**Which of the crystals of space group I-4m2 has the wanted volume per atom**

Using PET-OMat-S in UPET, we calculate the volume per atom of 9 crystals of space group I-4m2 one by one until a value of 13.265 Å³, within 0.500 Å³, is found.

The mean atomic mass of each candidate is already known and is listed in the table below.

| candidate | mean atomic mass (u) |
|---|---|
| Ge4Sn | 82 |
| CoNiCu2 | 61 |
| AlGa2As2N | 55 |
| TaAlSiGeO8 | 36 |
| Al2InN3 | 35 |
| Ge2Sn3C | 86 |
| CsFeMoP2 | 69 |
| TiAgRu2 | 89 |
| Ca2LaTaN4 | 57 |

For crystals of space group I-4m2, earlier results indicate that the volume per atom is mostly larger where the mean atomic mass is higher. The choice of candidates follows this trend. Starting with Ge2Sn3C, we obtain a volume per atom of 24.952 Å³. This is too high, so the next candidate should have a lower mean atomic mass. We take AlGa2As2N, with a mean atomic mass of 55 u, and obtain 19.071 Å³. We are above the target, so a crystal with a lower mean atomic mass comes next. For TaAlSiGeO8, with 36 u, the value is 10.326 Å³. Here the search stops with no hit. The rule behind the search, applied to the results gathered so far, calls for a mean atomic mass between 36 u and 55 u. No candidate left untried lies between these bounds. The best result obtained is still that of TaAlSiGeO8, which gave 10.326 Å³.